From a set of 16 crystals of the Cu3Au type, a crystal with a maximum zone-centre phonon frequency without LO shift of 287 cm⁻¹, within 6 cm⁻¹, is to be found. For this, LDA calculations in GPAW are carried out on one candidate after another. The candidates are listed below together with their mean atomic mass, which is known in advance.

```json
[
  {"candidate": "Al3Rh", "mean atomic mass (u)": 45.96},
  {"candidate": "YAu3", "mean atomic mass (u)": 169.95},
  {"candidate": "ZrGa3", "mean atomic mass (u)": 75.10},
  {"candidate": "LuIn3", "mean atomic mass (u)": 129.86},
  {"candidate": "LaIn3", "mean atomic mass (u)": 120.84},
  {"candidate": "Au3Pt", "mean atomic mass (u)": 196.50},
  {"candidate": "AgMo3", "mean atomic mass (u)": 98.93},
  {"candidate": "LiIn3", "mean atomic mass (u)": 87.85},
  {"candidate": "CaIn3", "mean atomic mass (u)": 96.13},
  {"candidate": "BaIn3", "mean atomic mass (u)": 120.45},
  {"candidate": "YSn3", "mean atomic mass (u)": 111.26},
  {"candidate": "YPb3", "mean atomic mass (u)": 177.63},
  {"candidate": "Pd3Pt", "mean atomic mass (u)": 128.59},
  {"candidate": "ScPd3", "mean atomic mass (u)": 91.05},
  {"candidate": "AuRh3", "mean atomic mass (u)": 126.43},
  {"candidate": "VZn3", "mean atomic mass (u)": 61.77}
]
```

Earlier results for crystals of the Cu3Au type show that those with a higher mean atomic mass mostly have a lower maximum zone-centre phonon frequency without LO shift. This guides the choice of candidates.

For ZrGa3, the first candidate, the result is 235 cm⁻¹. The result lies below the target. Moving to a lower mean atomic mass, the next candidate is Al3Rh (45.96 u), which gives 370 cm⁻¹. A straight line through the last two results puts the target at a mean atomic mass of about 63.88 u. Of the remaining candidates, VZn3 comes closest (61.77 u), and it gives 288 cm⁻¹. This crystal is therefore the one sought, and the search ends here.